Locating the share of P replaced by Sb that gives AlGaAsP (R3m) a chosen band gap

Target: a band gap of 2.06 eV for AlGaAsP (R3m), within 0.05 eV. The setting varied is share of P replaced by Sb, and each run uses B1WC in VASP 6.6.1. The geometries used were relaxed with PBEsol in advance. The choice of setting is confined to 0, 33.3, 66.7 and 100 %.

Starting at 100 % gives 1.11 eV.

An extreme setting was tried first and gave too low a value. The remaining options all lie on one side, so 33.3 % comes next: 1.83 eV.

From the last two runs, a linear estimate places the target at roughly 12 %. The run at 0 %, the nearest setting, yields 2.04 eV.

That meets the target of 2.06 eV within the tolerance, and the search stops after three runs.